At which uniaxial strain along x would the band gap of SnO2 (rutile) come to 1.48 eV, within 0.02 eV? We answered this with LDA runs in the unnamed code. The available runs covered -3, -2.4, -1.8, -1.2, -0.6 and 0 % and no other settings.

Starting at 0 %, we obtained 1.16 eV. Because the first run, at an extreme setting, already gave a value that was too low, the search could only move in one direction. -0.6 % came next and gave 1.22 eV. A linear estimate from the last two runs put the target near -3.20 %, so we ran at -3 %, the closest setting available. It gave 1.51 eV. The results at -3 % and -0.6 % bracketed the target. A run at -1.8 %, between the two, gave 1.36 eV. The target lay between the results at -3 % and -1.8 %, so the next run was at -2.4 %, between them. It gave 1.43 eV. The target of 1.48 eV fell between the results of two adjacent settings, -3 % and -2.4 %. Neither was within the tolerance, so the search found no setting. The closest result, 1.51 eV, came from -3 %. A linear estimate placed the target near -2.77 %.